Selecting from crystals of space group R-3m by maximum zone-centre phonon frequency without LO shift

Which of the 13 crystals of space group R-3m reaches a maximum zone-centre phonon frequency without LO shift of 455.3 cm⁻¹, within 30.0 cm⁻¹? To answer this, PBE+D3 calculations in CP2K are run for one candidate at a time. The table below lists the mean atomic mass, already known, for each candidate.

| candidate | mean atomic mass (u) |
|---|---|
| Sb2TeSe2 | 106 |
| Sb | 122 |
| LiSbSe2 | 72 |
| Sb2Se3 | 96 |
| Li7Cu2N3 | 18 |
| Sr2Zn4InTl | 94 |
| SiSn | 73 |
| LiSbS2 | 48 |
| Sb2Te3 | 125 |
| SiC | 20 |
| Sb2S3 | 68 |
| SiGe | 50 |
| Al2TeSe2 | 68 |

Earlier results for crystals of space group R-3m show that those with a higher mean atomic mass mostly have a lower maximum zone-centre phonon frequency without LO shift, and this guides the choice.

A first calculation, for Sr2Zn4InTl, yields a maximum zone-centre phonon frequency without LO shift of 151.3 cm⁻¹. Too low. Next comes SiGe, whose mean atomic mass is lower, at 50 u, and its result is 465.8 cm⁻¹. This meets the target: SiGe gives 465.8 cm⁻¹, after two runs in all.